# Finding the share of In replaced by Al that gives Ga5In3As8 (Cm) the lattice parameter a we want

We now use VASP 6.6.1 and r2SCAN to find out at what share of In replaced by Al the lattice parameter a of Ga5In3As8 (Cm) comes to 13.31 Å, allowing a tolerance of 0.02 Å. Each calculation has to use one of the settings listed here: 0, 33.3, 66.7 and 100 %.

Our first calculation is at 66.7 %. The result is 13.42 Å. We are above the target, and we cannot tell from one result which way to go. A run at 33.3 % gives 13.55 Å.

The last two runs define a straight line, which crosses the target near 95 %. The closest setting on offer is 100 %. It gives 13.30 Å. This lies within the tolerance, so the search is finished after three runs.